Calculations with r2SCAN in VASP are used to track down the biaxial strain in the (0001) plane at which the mean nearest-neighbour distance of Ge4PbTe2Se3 (R3m) comes to 2.7520 Å, allowing a margin of 0.0030 Å. Runs are available at -1.2, 0, +1.2 and +2.4 % and at no other settings.

A first calculation at 0 % yields 2.7684 Å. It is known that stretching a crystal usually moves its atoms apart. Since the value found so far is too high, the search shifts accordingly to −1.2 %, where the result is 2.7512 Å. The run at −1.2 % gives 2.7512 Å, close enough to 2.7520 Å. The search is complete. Judging by interpolation between the runs, exactly 2.7520 Å lies at around −1.14 %.